Screening of crystals that contain cadmium for a target band gap

This search looked for a crystal among 11 crystals that contain cadmium with a band gap of 0.77 eV, within 0.03 eV. The band gap was computed one candidate at a time, with LDA in VASP 6.6.1.

The known mean atomic mass of the candidates is listed in the next table.

```json
[
  {"candidate": "HgCdTe2", "structure": "P-4m2", "mean atomic mass (u)": 142},
  {"candidate": "Cd2Hg3PbSe3S3", "structure": "P31m", "mean atomic mass (u)": 114},
  {"candidate": "Y2CdSe4", "structure": "spinel", "mean atomic mass (u)": 87},
  {"candidate": "CdCoF4", "structure": "P4/mmm", "mean atomic mass (u)": 41},
  {"candidate": "CdPtPb", "structure": "Imma", "mean atomic mass (u)": 172},
  {"candidate": "CdNi", "structure": "WC type", "mean atomic mass (u)": 86},
  {"candidate": "Mg2CdHg2Se5", "structure": "I-4m2", "mean atomic mass (u)": 96},
  {"candidate": "ZnCdHg2Te4", "structure": "P-42m", "mean atomic mass (u)": 136},
  {"candidate": "Zn3CdTe2SeS", "structure": "P3m1", "mean atomic mass (u)": 84},
  {"candidate": "ZnCd6S7", "structure": "I-4m2", "mean atomic mass (u)": 69},
  {"candidate": "Cd4Te3S", "structure": "Pmm2", "mean atomic mass (u)": 108}
]
```

Among crystals that contain cadmium, a higher mean atomic mass had mostly come with a smaller band gap in earlier results, so this trend was followed when picking candidates.

For the first candidate, Y2CdSe4, the band gap was 0.39 eV.

Since the result was below the target, I moved to a lower mean atomic mass and took CdCoF4 (41 u). This gave 0.78 eV.

Since this was close enough to 0.77 eV, this crystal was the one looked for and the search ended after two runs.